Given 11 elemental crystals, we look for one whose product of resistivity and mean free path equals 7.51 ×10⁻¹⁶ Ω m² within 0.20 ×10⁻¹⁶ Ω m², calculating candidates one by one with vdW-DF-C09 in SIESTA. From earlier calculations, the candidates have the following volume per atom:

```
candidate,structure,volume per atom (Å³)
Li,hcp,20.3
Mg,hcp,22.5
In,R-3m,26.5
Re,hcp,14.6
In,Cmcm,26.6
In,I4/mmm,26.4
Ir,fcc,14.2
In,hcp,26.7
Pd,fcc,14.5
Rh,fcc,13.6
Pt,fcc,15.1
```

Among elemental crystals, a larger volume per atom mostly goes with a larger product of resistivity and mean free path, according to earlier results. The search uses this rule.

1. For In (R-3m), the first candidate, the calculation gives 7.97 ×10⁻¹⁶ Ω m².
2. The value exceeds the target, so the choice moves to a smaller volume per atom. In (I4/mmm) (26.4 Å³) gives 7.46 ×10⁻¹⁶ Ω m².

Since this agrees with the target 7.51 ×10⁻¹⁶ Ω m², the crystal sought has been found.